Finding the pressure at which Si2C3 (R3m) reaches a target lattice parameter c

Target: a lattice parameter c of 40.7907 Å for Si2C3 (R3m), with a tolerance of 0.1000 Å. We vary the pressure and calculate each case with PET-MAD-S 1.6 in UPET. Only 0, 3, 6, 9 and 12 GPa are possible settings for a run here.

Run one, at 3 GPa: 42.2626 Å. So far the result is too high. The physics helps here: pressure usually shortens the lattice parameters. Following that, we run 6 GPa and obtain 41.5358 Å.

Drawing a line through the last two points puts the target near 9.1 GPa. We take 9 GPa, the closest option, and get 41.0915 Å. A straight line through the last two runs reaches the target at about 11.0 GPa. The nearest available setting is 12 GPa, and it gives 40.7828 Å. 40.7828 Å at 12 GPa is close enough to 40.7907 Å, reached after four runs.

Here are all of those runs together, in the order we ran them.

| pressure (GPa) | c (Å) |
|---|---|
| 3 | 42.2626 |
| 6 | 41.5358 |
| 9 | 41.0915 |
| 12 | 40.7828 |